Calculations with SevenNet-0+D3(BJ), performed in SevenNet 0.13.0 for one candidate at a time, are used to find which of 10 crystals that contain hafnium has a longitudinal speed of sound of 6.063 km/s to within 0.060 km/s. The candidates are listed below together with their mean atomic mass, which is known beforehand.

\begin{tabular}{lr}
\hline
candidate & mean atomic mass (u) \\
\hline
SrHfTaNbO8 (Cm) & 56 \\
SrHf2PbO6 (Imm2) & 75 \\
HfGeO4 (Pc) & 53 \\
BaHfSO2 (P4/mmm) & 76 \\
Hf5SiN8 (F-43m) & 74 \\
Y4HfGe3O14 (R-3m) & 44 \\
Ba3Zr2HfO9 (P4/mmm) & 61 \\
Zr3Hf2O10 (R-3m) & 53 \\
Ba3HfSn2O9 (P4/mmm) & 65 \\
HfTi2SiO8 (C2/m) & 36 \\
\hline
\end{tabular}

In earlier results for crystals that contain hafnium, the crystals with a higher mean atomic mass mostly have a lower longitudinal speed of sound. The search makes use of this. Starting with Hf5SiN8, one obtains a longitudinal speed of sound of 5.931 km/s. As the result falls short of the target, the next candidate should have a lower mean atomic mass. Ba3Zr2HfO9, at 61 u, is chosen and yields 6.511 km/s. This is too high, so a crystal with a higher mean atomic mass is taken next. The choice is Ba3HfSn2O9, with a mean atomic mass of 65 u, and it gives 6.016 km/s. This result matches the target within the tolerance, so the crystal is the one being looked for. The search required three runs.